Here the target is a minimum direct gap of 5.40 eV for Si2N2O (Cmc2_1), within 0.04 eV, and the quantity we vary is the biaxial strain in the (010) plane. Calculations are done with PBEsol in VASP 6.6.1. Keep in mind that calculations are available only at -4.5, -3, -1.5 and 0 %, so the answer has to be one of these settings.

A first run at −1.5 % gives 5.19 eV.

This is too low, and one run does not tell us which way to go. A second run at 0 % gives 4.94 eV.

Drawing a straight line through the last two results, we expect the target at about −2.8 %. The nearest setting we can use is −3 %, and it gives 5.43 eV.

That is within the tolerance, which ends the search after three runs.